### Determination of the biaxial strain in the (001) plane that yields a prescribed volume per atom in Cs2TlBiBr6 (Fm-3m)

The biaxial strain in the (001) plane at which the volume per atom of Cs2TlBiBr6 (Fm-3m) reaches 41.24 Å³, within 0.10 Å³, is sought here by calculations with SevenNet-l3i5+D3(BJ) in SevenNet. The settings considered here are restricted to -2.25, -1.5, -0.75 and 0 %.

A first calculation at 0 % gives 42.06 Å³. It is known that stretching a crystal usually gives it more volume. With the current value too high, the calculation was therefore repeated at −1.5 %, which yielded 40.96 Å³. The target lies between the results at −1.5 % and 0 %, so −0.75 % is tried next, giving 41.51 Å³. No setting was found that meets the target. The results for −1.5 % and −0.75 %, which are adjacent, enclose 41.24 Å³, yet both lie outside the tolerance. The nearest value, 41.51 Å³, is obtained with −0.75 %, and a straight line between the two results reaches the target at roughly −1.12 %.